This section describes a search among 12 crystals that contain tantalum for a formation energy of -1.17 eV/atom, with a tolerance of 0.07 eV/atom. Calculations are performed with PBEsol in VASP, one candidate at a time. For each candidate, the mean nearest-neighbour distance obtained in earlier calculations is shown below.

| candidate | mean nearest-neighbour distance (Å) |
|---|---|
| TaNi6Si3Ge3 (P-6m2) | 2.40 |
| TaNbC2 (Imm2) | 2.26 |
| TaFeSe2O2 (Cmmm) | 2.16 |
| LiTaO3 (Cmcm) | 1.90 |
| TaVN (P4/nmm) | 2.11 |
| HfTa2NbN4 (P3m1) | 2.19 |
| ZrTa2Ga9 (C2/m) | 2.67 |
| TaPbSe2 (P-6m2) | 2.69 |
| TaHg3 (Cu3Au type) | 3.02 |
| Ta4MoC5 (R-3m) | 2.21 |
| TaFePb2O6 (P4/mmm) | 2.11 |
| TaNbAg2O6 (P4/m) | 2.09 |

The choice of candidates is guided by earlier results for crystals that contain tantalum, in which a larger mean nearest-neighbour distance mostly goes with a higher formation energy.

For Ta4MoC5, the first candidate, the calculated formation energy is -0.52 eV/atom. A smaller mean nearest-neighbour distance is sought in the next candidate because the last result lies above the target. This leads to TaNbAg2O6, with 2.09 Å, which gives -1.98 eV/atom. Drawing a straight line through the last two points, the target should sit near a mean nearest-neighbour distance of 2.16 Å. TaFeSe2O2 is nearest among those left, with 2.16 Å, and comes out at -1.19 eV/atom. With this result inside the tolerance, the crystal is identified as the one sought, after three runs.